# SiO2 (rutile): biaxial strain in the (001) plane required for a given minimum direct gap

For SiO2 (rutile), which biaxial strain in the (001) plane gives a minimum direct gap of 5.056 eV within 0.020 eV? Calculations with PBEsol in FLEUR decide. Given: calculations can be carried out at 0, +0.8, +1.6 and +2.4 % and at no intermediate or further setting.

Run 1 (0 %): 5.342 eV.

Since the first run already sat at an end of the range and came out too high, every remaining candidate lies on one side of it. Next: +1.6 %. Result: 5.095 eV.

Since the last step did not go far enough, the next run is further on, at +2.4 %. Result: 4.985 eV.

The available settings do not reach 5.056 eV within the tolerance. The bracketing neighbours are +1.6 % and +2.4 %, and the closer of the two is +1.6 %, with 5.095 eV. Joining the two results by a straight line, the target corresponds to about +1.88 %.